### Tuning the minimum direct gap of Al6SbAs2P3 (C2) by shear strain between [010] and [001]

At which shear strain between [010] and [001] does Al6SbAs2P3 (C2) have a minimum direct gap of 0.964 eV, within 0.008 eV? This is determined with PBEsol calculations in Quantum ESPRESSO 7.5. Only the following settings are available for runs: 0, +1.2, +2.4 and +3.6 %.

A first calculation at 0 % yields 1.046 eV. The first run already used a setting at the end of the range, and its value came out too high. That leaves only the settings on one side of it, so the next run uses +1.2 %. It gives 1.021 eV. A linear estimate from the last two runs puts the target at about +3.9 %. The run at +3.6 %, the closest setting, gives 0.893 eV. From a straight line through the last two points, the target lies near +2.3 %. At +2.4 %, the nearest setting, the result is 0.963 eV. This is close enough to 0.964 eV. The search is complete.